Search over pressure for a target lattice parameter b in La2LuAl3O9 (Cmmm)

The aim is to find the pressure for which La2LuAl3O9 (Cmmm) has a lattice parameter b of 15.6771 Å, with a tolerance of 0.0090 Å. Each run is a calculation with PET-MAD-S 1.6 in UPET. Keep in mind that runs exist for 0, 2.5, 5 and 7.5 GPa only.

The search begins with a run at 5 GPa. The result is 15.7347 Å.

At this point the result is too high. It is known that pressure usually shortens the lattice parameters. The search therefore continues with 7.5 GPa, and the value becomes 15.6775 Å.

The result lies within the tolerance, and no further runs are needed.